The goal is to find, among 10 crystals of space group Pmma, a crystal whose density is 5.29 g/cm³ to within 0.70 g/cm³. The density was computed with PET-OMAD-S in UPET 0.3.1, candidate by candidate.

These are the candidates, along with their mean atomic mass, which is already known:

```
candidate  mean atomic mass (u)
GeSn                         96
Nb3W                        116
ScTi                         46
ZrTiO4                       34
TaMoN2                       76
OsRe                        188
Li2BiSbO4                    51
LiNb                         50
IrW                         188
ZrTiTa2W2                   145
```

The earlier results for crystals of space group Pmma point to a trend: a higher mean atomic mass mostly goes along with a higher density. That's what guides the choice here.

I started with IrW, which gives 21.21 g/cm³. That's above the target. Next is Li2BiSbO4, whose mean atomic mass is lower at 51 u, and it gives 6.48 g/cm³. Too high. Moving to a lower mean atomic mass, the next candidate is ScTi (46 u), which gives 3.89 g/cm³. Too low means going to a higher mean atomic mass. For LiNb (mean atomic mass 50 u) the result is 4.90 g/cm³. This one meets the target of 5.29 g/cm³, so the search ends here after four runs.